# Biaxial strain in the (0001) plane needed for a chosen minimum direct gap in ZnSnO3 (R-3)

Goal: find the biaxial strain in the (0001) plane that gives ZnSnO3 (R-3) a minimum direct gap of 1.24 eV, to within 0.01 eV. Each run is an LDA calculation in GPAW. The relaxed structures come from PBEsol. We can only run the calculations at 0, +1, +2 and +3 %.

The first run, at 0 %, gives 1.41 eV.

After a first run at the end of the range that came out too high, only one direction is left. +1 % gives 1.33 eV.

A straight line through the last two points gives about +2.1 %. The nearest available setting is +2 %. It yields 1.24 eV.

This lies within the tolerance of the target. The search took three runs.